This part looks for a crystal among 12 films with (100) faces whose ionisation energy is 5.98 eV, with a tolerance of 0.10 eV. Candidates are calculated one after the other with PBE, using the unnamed code.

From previous calculations, the band gap is known for all of the candidates. These values are collected in the table.

| candidate | crystal structure | film | band gap (eV) |
|---|---|---|---|
| Al4GaP5(100) | Imm2 | 3.9 Å | 2.249 |
| B2Te5(100) | I4/m | 16.0 Å | 0.628 |
| Ga3As2P(100) | Imm2 | 4.0 Å | 1.667 |
| LaAgSO(100) | P4/nmm | 8.2 Å | 1.372 |
| SnSiO4(100) | I-4 | 10.5 Å | 2.496 |
| BaCdPF(100) | P4/nmm | 13.1 Å | 1.148 |
| Pb6Te2SeS3(100) | C2/m | 13.2 Å | 0.956 |
| HfO2(100) | Pca2_1 | 13.2 Å | 4.163 |
| PbSbClO2(100) | Cmcm | 11.4 Å | 1.857 |
| HfTiO4(100) | C2/m | 5.1 Å | 2.842 |
| Si2GeC(100) | Pmn2_1 | 12.4 Å | 0.248 |
| La4Se3N2(100) | Pnnm | 7.2 Å | 1.388 |

Previous results for films with (100) faces indicate that the ionisation energy is mostly higher where the band gap is larger. This relation guided the search.

1. Starting with Pb6Te2SeS3(100), the ionisation energy comes out as 4.68 eV.
2. Since the result is below the target, a crystal with a larger band gap is chosen next. This is Al4GaP5(100), whose band gap is 2.249 eV, and it gives 5.97 eV.

This matches the target of 5.98 eV within the tolerance, so the search among the crystals ends here.